Search over biaxial strain in the (0001) plane for a target density of HfPd2Te4Se2 (P3m1)

Search over biaxial strain in the (0001) plane for HfPd2Te4Se2 (P3m1). Target density: 8.29 g/cm³ within 0.01 g/cm³. Each run is a PBE+D3(BJ) calculation in GPAW. Calculations can be done for -1.6, -0.8, 0, +0.8 and +1.6 % and for no other settings.

The search starts at 0 %, which gives 8.22 g/cm³.

The result is too low. From physics, stretching a crystal usually lowers its density. That points to −0.8 % as the next setting. −0.8 % gives 8.29 g/cm³.

This is close enough. The search is complete after two runs.